The target was a density of 8.013 g/cm³, within 0.010 g/cm³, for FeTe2 (Pnnm), to be reached by choosing the strain along [010] under uniaxial stress. The calculations were done with PET-OMat-S in UPET. The settings open to the runs were limited to -2, -1, 0, +1 and +2 %.

The first calculation was done at -2 % and gave 8.205 g/cm³. The value so far was too high. Since stretching a crystal usually lowers its density, the next run used 0 %, which gave 8.097 g/cm³. A straight line through the last two runs reached the target at about +1.6 %. The nearest available setting was +2 %, which gave 7.984 g/cm³. The target was enclosed by the results at 0 % and +2 %, and +1 %, lying between them, came next. The value there was 8.044 g/cm³. No setting met the target. The target of 8.013 g/cm³ lay between the results for the neighbouring settings +1 % and +2 %, but neither result was within the tolerance. The closest was +2 %, with 7.984 g/cm³. A straight line between the two results reaches the target at about +1.5 %.